Here's a search for the biaxial strain in the (0001) plane at which Al2InAs3 (P3m1) has a volume per atom of 24.248 Å³ (tolerance 0.050 Å³). All runs are revPBE+D3(BJ), done in SIESTA. Only -3, -2, -1 and 0 % are available as settings for the runs, so intermediate values can't be checked directly.

The first run, at 0 %, gives 24.588 Å³. The value so far is too high. Since stretching a crystal usually gives it more volume, the next setting to try is -1 %, which gave 24.236 Å³. That sits within the tolerance of the target, so no further runs are needed. Total: two runs. Between the calculated settings, interpolation puts exactly 24.248 Å³ at around -0.97 %.